Exercise: find the thickness of a film with (100) faces for which the mean nearest-neighbour distance of TiO2 (Pbcn) equals 1.884 Å to within 0.001 Å. We use Buckingham, as implemented in LAMMPS 22 Jul 2025. The calculations are limited to the settings 4.5, 6.8, 9.1 and 11.3 Å.

Step 1: run at 11.3 Å. The value is 1.896 Å.
The first setting lies at the end of the range. Its value is too high. So the search continues on the one side that is left, with 9.1 Å. This gives 1.891 Å.
The last step went the right way, but not far enough. We continue to 4.5 Å. This gives 1.870 Å.
The results at 4.5 Å and 9.1 Å bracket the target. The next run is at 6.8 Å, between the two. This gives 1.884 Å.
This lies within the tolerance, so we are done.